A search among crystals of four elements for a chosen band gap

This search looks among 9 crystals of four elements for a band gap of 3.43 eV within 0.10 eV. Candidates are taken one by one, and each is calculated with LDA in VASP. The structures were not relaxed with the method used for these calculations. They come from an earlier relaxation with PBEsol. Each candidate is listed with its mean atomic mass, which is known beforehand.

```
candidate             mean atomic mass (u)
NaIBr2O2 (Cmcm)                       56.9
In3Cu2Au2Sn (P3m1)                   123.0
Bi4PIO4 (C2/m)                       105.8
RbCuAgBr4 (P4_2/mmc)                  82.4
HfRhSiP (P4/nmm)                      85.1
Sc3AlInN5 (Imm2)                      34.7
SnPb3Te2Se2 (R3m)                    144.2
MnAlFeAs (P2_1)                       53.2
LiMg5O3F5 (R3m)                       19.4
```

Among crystals of four elements, a higher mean atomic mass has mostly gone with a smaller band gap in earlier results. This guides which candidate to try next. The search begins with HfRhSiP, for which the band gap is 0.00 eV. Since the result is below the target, the next candidate should have a lower mean atomic mass. We choose LiMg5O3F5 (19.4 u), which gives 3.84 eV. We next take Sc3AlInN5, whose mean atomic mass of 34.7 u is closest to the linear estimate of 26.4 u from the last two results. It gives 0.96 eV. After three runs, we stop the search without having found the crystal we were looking for. The rule we followed, together with the values obtained so far, places the wanted mean atomic mass between 19.4 u and 34.7 u. No candidate left on the list lies in that interval. The nearest value we obtained was 3.84 eV, for LiMg5O3F5.